At which biaxial strain in the (100) plane does the mean nearest-neighbour distance of Ag2W3 (Fmmm) reach 2.729 Å, within 0.001 Å? Calculations with PET-MAD-S 1.6 in UPET answer this. Each candidate setting must come from this list: -1.2, 0, +1.2 and +2.4 %.

We start at 0 % and obtain 2.724 Å. So far the result is too low, and physics points the way: stretching a crystal usually moves its atoms apart. The search therefore tries +2.4 % and obtains 2.734 Å.

Drawing a straight line through the two latest points puts the target near +1.2 %. At +1.2 %, the nearest setting we can use, the value is 2.729 Å. This result lies close enough to the target of 2.729 Å, and the search ends after three runs.